Thickness of a film with (110) faces and the ionisation energy of Mg3BN3 (P4/mmm): locating a target value

Exercise: at which thickness of a film with (110) faces does the ionisation energy of Mg3BN3 (P4/mmm) reach 3.667 eV, within 0.020 eV? We answer this with calculations using TPSS in VASP. Before these calculations, the structures had been relaxed with HSE06. Calculations are available only at 4.4, 6.5, 8.7 and 10.9 Å.

First, a run at 4.4 Å. This gives 4.153 eV. Since the first run sits at the end of the range and gives a value that is too high, only one direction is open. We try 8.7 Å. This gives 3.779 eV. Right direction, not far enough. Next is 10.9 Å, which gives 3.671 eV. This meets the target of 3.667 eV within the tolerance. The search took three runs.